## Films with (110) faces that contain molybdenum: screening for a given surface energy

Among 14 films with (110) faces that contain molybdenum, I wanted one with a surface energy of 2.725 J/m², to within 0.100 J/m². The surface energy was calculated with PET-OMAD-S in UPET 0.3.1 for one candidate at a time. Earlier calculations already give the mean nearest-neighbour distance for all candidates. Here they are:

| candidate | crystal structure | film | mean nearest-neighbour distance (Å) |
|---|---|---|---|
| TaNbMo2(110) | Heusler | 6.8 Å | 2.7100 |
| Ba2CaMoO6(110) | Fm-3m | 11.8 Å | 2.1123 |
| NbMo(110) | CsCl type | 11.3 Å | 2.7086 |
| Ti2AlMo(110) | Heusler | 4.4 Å | 2.5756 |
| ReMoTe2S2(110) | Imm2 | 10.0 Å | 2.4583 |
| WMoSi4(110) | P4/mmm | 4.6 Å | 2.5110 |
| AlCu2Mo(110) | P4/mmm | 3.9 Å | 2.4815 |
| WMoN2(110) | Pmm2 | 9.1 Å | 2.0855 |
| WMo3(110) | P4/mmm | 6.7 Å | 2.6559 |
| WMoSi2Ge2(110) | P4mm | 7.0 Å | 2.5739 |
| TaMo2SbN2(110) | P4mm | 8.7 Å | 2.1479 |
| ZrAlMoN3(110) | I4mm | 8.6 Å | 2.0430 |
| TaWMo(110) | I4mm | 4.5 Å | 2.5674 |
| ZnMoO4(110) | P2/c | 7.2 Å | 1.8083 |

Among films with (110) faces that contain molybdenum, a larger mean nearest-neighbour distance has mostly gone with a higher surface energy in earlier results, so I let that guide which candidate to try. I started with ReMoTe2S2(110), which gives 0.592 J/m². Below the target, so I went to a larger mean nearest-neighbour distance. TaNbMo2(110) (2.7100 Å) gives 2.817 J/m². This is the crystal I was looking for, so the search ends here.